## Finding the biaxial strain in the (100) plane that gives Hf4TiC5 (Immm) the wanted strain normal to the plane

Here's the question: at which biaxial strain in the (100) plane does the strain normal to the plane of Hf4TiC5 (Immm) reach −0.34 %, to within 0.08 %? We answer it with PBEsol calculations in Quantum ESPRESSO 7.5. Before guessing, remember that the setting can only be -1.6, -0.8, +0.8 and +1.6 %, because those are the runs we are able to do.

Starting with −0.8 %, the result is 0.40 %.

So far the result is too high. We know that a crystal that is stretched in a plane usually gets thinner across it. That points us to +1.6 %, which comes out at −0.78 %.

Put a straight line through the last two results and it crosses the target around +0.71 %. The closest setting on offer is +0.8 %, which gives −0.39 %.

So +0.8 % is our answer, with −0.39 %, found in three runs.